Selecting from crystals that contain calcium a crystal of given elastic constant C12

Which of 9 crystals that contain calcium has an elastic constant C12 of 32.16 GPa, within 4.00 GPa? Calculations with SevenNet-l3i5 in SevenNet 0.13.0 answer this, one candidate at a time.

As a starting point, the following table lists the mean nearest-neighbour distance for each candidate, as known from earlier calculations.

```json
[
  {"candidate": "Na3CaYSe4", "structure": "P-43m", "mean nearest-neighbour distance (Å)": 2.8233},
  {"candidate": "CaPb3", "structure": "Cu3Au type", "mean nearest-neighbour distance (Å)": 3.5200},
  {"candidate": "CaSc2SnO6", "structure": "R-3", "mean nearest-neighbour distance (Å)": 2.0988},
  {"candidate": "Ca2ZrPbO6", "structure": "P4/mmm", "mean nearest-neighbour distance (Å)": 2.2615},
  {"candidate": "BaCaAs", "structure": "I4/mmm", "mean nearest-neighbour distance (Å)": 3.0876},
  {"candidate": "Ca6Ti2ZnCoO12", "structure": "R32", "mean nearest-neighbour distance (Å)": 2.0944},
  {"candidate": "SrCaMo2O8", "structure": "I-4", "mean nearest-neighbour distance (Å)": 1.9296},
  {"candidate": "CaCdGeP2", "structure": "P6_3mc", "mean nearest-neighbour distance (Å)": 2.6148},
  {"candidate": "CaTi2GeO6", "structure": "Fm-3m", "mean nearest-neighbour distance (Å)": 2.1038}
]
```

Earlier results for crystals that contain calcium show that those with a larger mean nearest-neighbour distance mostly have a lower elastic constant C12. This guides the choice among the candidates.

1. A first calculation, for Na3CaYSe4, gives 24.34 GPa.
2. This is too low, so a crystal with a smaller mean nearest-neighbour distance comes next: CaCdGeP2, whose mean nearest-neighbour distance is 2.6148 Å. It gives 30.52 GPa.

That agrees with 32.16 GPa within the tolerance, so this crystal is the one we were looking for.